Calculations with ωB97X in VASP were used to find the pressure that brings the band gap of H13C14S2N2 (P-1) to 4.46 eV within 0.01 eV. Structural relaxation was carried out beforehand with r2SCAN+D3(BJ). Within this data set, the setting takes the values 0, 1.5, 3 and 4.5 GPa only.

A first run was made at 0 GPa. It gives 4.63 eV.

A value that is too high at the very end of the range leaves only the settings on one side to be tried, and the search accordingly moved to 1.5 GPa, where the result was 4.53 eV.

The last two results, connected by a straight line, meet the target at about 2.6 GPa. At 3 GPa, the closest available setting, the result is 4.46 eV.

This value lies within the tolerance of the target, and the search stops here.